## A target density: choosing among crystals of space group Pnnm

Which of 17 crystals of space group Pnnm has a density of 17.39 g/cm³, within 0.50 g/cm³? We calculate the density for one candidate at a time, with PBE in the unnamed plane-wave code. For guidance we use the mean atomic mass, which is known for all candidates:

```
candidate  mean atomic mass (u)
NiN2                       28.9
KMo2                       77.0
Y2Si                       68.6
AsP2                       45.6
PtSe2                     117.7
Si2Se                      45.0
AuS2                       87.0
Ga2S                       57.2
GaC2                       31.2
SnO2                       50.2
Fe2F                       43.6
Cs2Ru                     122.3
W2Sb                      163.1
SbS2                       62.0
Re2B                      127.7
Re2Te                     166.7
Sn2F                       85.5
```

We can use a trend from earlier results: in crystals of space group Pnnm, a higher mean atomic mass usually comes with a higher density.

We start with NiN2. Its density comes out as 5.78 g/cm³.

That is too low, so the next crystal should have a higher mean atomic mass: Re2B, with 127.7 u. It gives 17.05 g/cm³.

That matches 17.39 g/cm³ closely enough, and we have found our crystal.